# Finding the biaxial strain in the (001) plane that gives FeCl2 (C2/m) a chosen mean nearest-neighbour distance

The question is this. At what biaxial strain in the (001) plane does the mean nearest-neighbour distance of FeCl2 (C2/m) reach 2.431 Å, within 0.002 Å? We answer it with rev-vdW-DF2 calculations in VASP. Bear in mind that the runs are limited to -3, -1.5, 0, +1.5 and +3 %.

The first run is at +1.5 %. It gives 2.459 Å. The current value is too high. It is known that stretching a crystal usually moves its atoms apart. This points towards -1.5 %, which gives 2.440 Å. Fit a straight line to the last two points. It meets the target at about -2.9 %. So the next run is at -3 %, the nearest setting, and gives 2.430 Å. This is within the tolerance, so the search ends.

Here are all the runs from this section, listed in the order they were made.

```
strain (%)  mean nearest-neighbour distance (Å)
1.5                                       2.459
-1.5                                      2.440
-3                                        2.430
```